For SiGe2SnO8 (P-1), the biaxial strain in the (001) plane is varied until the minimum direct gap equals 3.743 eV within 0.020 eV. Each run is an HSE06@PBE calculation in GPAW. The crystal structures were relaxed beforehand with a different method, r2SCAN. The set of permitted settings is -0.5, 0, +0.5 and +1 %. Runs outside this set are not possible.

At +1 %, the first result is 3.624 eV. Result of the first run, made at an extreme setting: too low. This leaves settings on one side only. +0.5 % is run next and gives 3.698 eV. By a linear estimate, the target lies at about +0.20 %. Running at the nearest available setting, 0 %, gives 3.776 eV. The results for the adjacent settings 0 % and +0.5 % enclose 3.743 eV, yet each lies outside the tolerance. The closest result belongs to 0 % and amounts to 3.776 eV. Joining the two results by a straight line gives an estimate of about +0.21 % for the target.

The runs are summarized below in the sequence in which they were carried out.

```
strain (%)  minimum direct gap (eV)
1                             3.624
0.5                           3.698
0                             3.776
```